Here I looked for the biaxial strain in the (0001) plane that gives Si3SnPbC3 (P3m1) a density of 6.246 g/cm³, allowing a deviation of 0.020 g/cm³. All runs used r2SCAN+rVV10 in VASP 6.6.1. One thing to be aware of is that the setting cannot be varied freely. Runs are possible at -1.6, -0.8, 0, +0.8 and +1.6 % and at no other values.

Starting at 0 %, the value is 6.141 g/cm³.

The current result is too low, and stretching a crystal usually lowers its density. Putting those two together, the next setting to try was -1.6 %. It gave 6.332 g/cm³.

Drawing a straight line through the last two results puts the target at roughly -0.88 %. The closest setting I could use is -0.8 %, and it gives 6.234 g/cm³.

This is close enough to the target of 6.246 g/cm³, and the search ends after three runs.

For reference, here is every run in the order it was done.

| strain (%) | density (g/cm³) |
|---|---|
| 0 | 6.141 |
| -1.6 | 6.332 |
| -0.8 | 6.234 |